We sought the pressure at which the lattice parameter a of Ti6GaSb (P-6m2) reaches 5.65 Å to within 0.01 Å, using r2SCAN calculations in VASP. Runs are available at 0, 2.5, 5, 7.5 and 10 GPa and at no other settings.

We began at 0 GPa, which yielded 5.78 Å. It is known that pressure usually shortens the lattice parameters. With the current value too high, the search moved to 5 GPa, where the result was 5.71 Å. From a linear estimate through the last two runs, the target should be reached at roughly 9.3 GPa. At 10 GPa, the closest accessible setting, the value was 5.65 Å. With this value inside the tolerance, the search was concluded.

The table below lists all runs described above in the order in which they were carried out.

| pressure (GPa) | a (Å) |
|---|---|
| 0 | 5.78 |
| 5 | 5.71 |
| 10 | 5.65 |